## The density of YScTa2O8 (P2) as a function of strain along [100] under uniaxial stress

For YScTa2O8 (P2), which strain along [100] under uniaxial stress brings the density to 7.37 g/cm³, give or take 0.01 g/cm³? We find out by running LDA in VASP. Keep in mind that the runs are limited to -1.5, -0.75, 0, +0.75 and +1.5 %.

Our first calculation is at 0 %, and it gives 7.45 g/cm³. That is too high, and one run cannot tell us which way to go, so we try −0.75 % next. It gives 7.40 g/cm³.

A linear estimate from the last two points puts the target near −1.20 %, so we run at −1.5 %, the closest setting, and get 7.38 g/cm³. That is within the tolerance, so the search ends here after three runs.

For reference, every run from this section is collected in the following table, from first to last.

```
strain (%),density (g/cm³)
0,7.45
-0.75,7.40
-1.5,7.38
```